We seek the pressure at which NbN (WC type) has a lattice parameter a of 2.9311 Å, within 0.0020 Å. The calculations use r2SCAN in VASP. The available settings are 0, 3, 6, 9 and 12 GPa. No others can be used.

At 12 GPa, the first run yields 2.9174 Å. The value so far is too low. We know that pressure usually shortens the lattice parameters. The next setting is therefore 9 GPa. It gives 2.9257 Å.

Draw a straight line through the last two points. It meets the target near 7.0 GPa. At 6 GPa, the closest setting, we get 2.9344 Å. The search ends without a match. Neighbouring settings 6 GPa and 9 GPa bracket the target 2.9311 Å. Both results lie outside the tolerance. Setting 6 GPa comes closest, with 2.9344 Å. Interpolating between the two gives about 7.1 GPa.